## Searching crystals of space group R3m for a given minimum direct gap

We want to find, among 11 crystals of space group R3m, a crystal with a minimum direct gap of 1.49 eV, allowing 0.08 eV either way. The minimum direct gap is calculated one candidate after another with LDA in GPAW. Before these calculations, the structures were relaxed with PBEsol, a different method.

The mean atomic mass is already known for every candidate and is listed in the table below.

```
candidate	mean atomic mass (u)
SiGe4SnN8	39
LaInTeSe	115
ScInN2	47
ScInCdO4	48
GaInO3	47
TlBiTeSe	155
YAgTeS	89
CuSbS2	62
RbLiIBr	75
Tl3AsSe3	132
ScInO3	42
```

For crystals of space group R3m, earlier results indicate that mean atomic mass and minimum direct gap mostly run against each other. A higher mean atomic mass tends to mean a smaller value of minimum direct gap, and we let this steer the search.

1. The search opens with ScInO3, whose minimum direct gap is 2.23 eV.
2. Since the result is too high, we choose RbLiIBr, whose mean atomic mass of 75 u is higher. The calculation gives 3.14 eV.
3. The result for RbLiIBr moved away from the target, against the rule of thumb, so the mean atomic mass is not all that counts. We continue the search. Since the result is too high, we choose Tl3AsSe3, whose mean atomic mass of 132 u is higher. The calculation gives 0.25 eV.
4. Joining the last two results by a straight line, we expect the target near a mean atomic mass of 108 u. The closest remaining candidate is LaInTeSe, at 115 u, which yields 1.38 eV.
5. Since the result is too low, we choose YAgTeS, whose mean atomic mass of 89 u is lower. The calculation gives 1.53 eV.

This time we obtain 1.53 eV for YAgTeS, which meets the target after five runs.